I looked for a crystal among 9 crystals of the Cu3Au type that contain tin whose shear modulus is 60.9 GPa to within 2.0 GPa, computing one at a time with PBE in VASP.

The mean nearest-neighbour distance of every candidate is already known from previous calculations:

| candidate | mean nearest-neighbour distance (Å) |
|---|---|
| AuSn3 | 3.2841 |
| Fe3Sn | 2.6953 |
| Pt3Sn | 2.8707 |
| La3Sn | 3.5674 |
| Ti3Sn | 2.9460 |
| Mg3Sn | 3.1735 |
| LaSn3 | 3.4082 |
| Ag3Sn | 3.0161 |
| Ni3Sn | 2.6409 |

For crystals of the Cu3Au type that contain tin, previous calculations show mean nearest-neighbour distance and shear modulus mostly moving in opposite directions: a larger mean nearest-neighbour distance, a lower shear modulus. The choice follows from that.

LaSn3 goes first and gives a shear modulus of 27.4 GPa. As the value fell short of the target, Ag3Sn, whose mean nearest-neighbour distance is smaller at 3.0161 Å, was calculated next and gave 20.4 GPa. Ag3Sn breaks the rule of thumb and moves away from the target. The mean nearest-neighbour distance isn't everything. As the value fell short of the target, Ni3Sn, whose mean nearest-neighbour distance is smaller at 2.6409 Å, was calculated next and gave 77.7 GPa. A straight line through the last two results puts the target at a mean nearest-neighbour distance of about 2.7509 Å. Closest among those left is Fe3Sn (2.6953 Å), which gives 59.2 GPa. This crystal fits, so the search stops.